The target is a density of 4.60 g/cm³ (within 0.01 g/cm³) for SiGe3 (P3m1). Calculations with Tersoff in LAMMPS locate the required biaxial strain in the (0001) plane. We considered exclusively the values -1.5, -0.75, 0, +0.75 and +1.5 %.

The first run, at 0 %, gives 4.66 g/cm³. Physical reasoning sets the next step: stretching a crystal usually lowers its density. As the value is too high, the search continues at +1.5 % and obtains 4.55 g/cm³.

A straight line through the last two runs reaches the target near +0.82 %. The nearest available setting, +0.75 %, gives 4.60 g/cm³. This lies within the tolerance of the target, so the search ends after three runs.